At which share of Se replaced by Sb does the distance to the site's neighbours of Se (P3_121) come to 2.669 Å, within 0.002 Å? Calculations with PBE+D3(BJ), run in VASP 6.6.1, are used to find out. Calculations are available only at 0, 3.7, 5.56 and 11.11 %.

The initial calculation, at 3.7 %, returns 2.653 Å. The result falls short of the target, and a second point is needed to see which way to go. At 0 % the value is 2.445 Å. That step took the value further from the target. Trying the other side, at 5.56 %, gives 2.665 Å. The last step went the right way but not far enough, so the next run is at 11.11 %. It gives 2.669 Å. As this is within the tolerance around the target, the search ends.

For reference, the runs are summarised here in the sequence in which they were made.

| share replaced (%) | mean distance to neighbours (Å) |
|---|---|
| 3.7 | 2.653 |
| 0 | 2.445 |
| 5.56 | 2.665 |
| 11.11 | 2.669 |